Using PET-OMAD-S in UPET, we search 10 crystals of space group Pm for one with a mean nearest-neighbour distance of 2.625 Å, allowing a deviation of 0.030 Å. Candidates are calculated one at a time.

We already have the mean atomic mass for all candidates, as listed below.

```
candidate	mean atomic mass (u)
In3SbAsP	95.4
Al6GaInN8	28.7
ZrHf2TiSi4	76.1
Ga3AlAs4	67.0
Cd2Hg2TeSe2S	118.0
AlGa2InAs4	72.6
CrSnO5	35.8
Zn5Hg3S8	74.1
KNbO3	36.0
Al2Ga2SbN3	44.6
```

The choice of candidate is guided by earlier results for crystals of space group Pm, in which a higher mean atomic mass mostly came with a larger mean nearest-neighbour distance.

1. The search starts with CrSnO5, which gives 1.786 Å.
2. The value falls short of the target, so we go to a higher mean atomic mass. For Cd2Hg2TeSe2S (mean atomic mass 118.0 u), the result is 2.613 Å.

The search ends here, as this crystal matches what we were looking for.